## Finding the right strain along [0001] under uniaxial stress for a chosen maximum atomic spin moment in TiCoGe (P-62m)

The goal is a maximum atomic spin moment of 0.167 μB for TiCoGe (P-62m), give or take 0.010 μB. The question is what strain along [0001] under uniaxial stress gets there. We use PBEsol calculations in VASP to find out. Runs were possible at a fixed set of settings only. These were -0.8, 0, +0.8 and +1.6 %.

The search begins at 0 %, with a result of 0.130 μB.
The result is below the target. We need a second point to learn the direction. At -0.8 %, we get 0.199 μB.
The search ends without a match. The target of 0.167 μB lies between the results for -0.8 % and 0 %, two neighbouring settings. Neither result is within the tolerance. The closest is -0.8 %, with 0.199 μB. A straight line between the two results reaches the target at about -0.43 %.